### Share of Ge replaced by Si required for a chosen lattice parameter a in Ge3Sn (P3m1)

Using tblite 0.8.0 at the GFN1-xTB level, we searched for the share of Ge replaced by Si giving Ge3Sn (P3m1) a lattice parameter a of 4.05 Å, within 0.01 Å. The settings open to us are limited to 0, 11.1, 55.6 and 100 %.

The run at 55.6 % comes out at 4.13 Å.
Too high, but a single run gives no direction, so we added a run at 11.1 %. It gives 4.17 Å.
This went in the wrong direction. Turning to the other side, the run at 100 % gives 4.05 Å.
That is within the tolerance of the target, so the search stops here.